The strain along [100] under uniaxial stress required for Al7Ga2As6P3 (Cm) to have a volume per atom of 21.69 Å³, within a tolerance of 0.02 Å³, is found through a series of PBEsol calculations in VASP. Calculations are available only at the settings -4.5, -3, -1.5 and 0 %.

The search begins at 0 %, where the result is 22.01 Å³. The value obtained so far is too high. Since stretching a crystal usually gives it more volume, the next run uses -3 %, which gives 21.68 Å³.

With the result inside the tolerance, the search is complete after two runs. Between the calculated points, the exact target of 21.69 Å³ corresponds to roughly -2.91 %.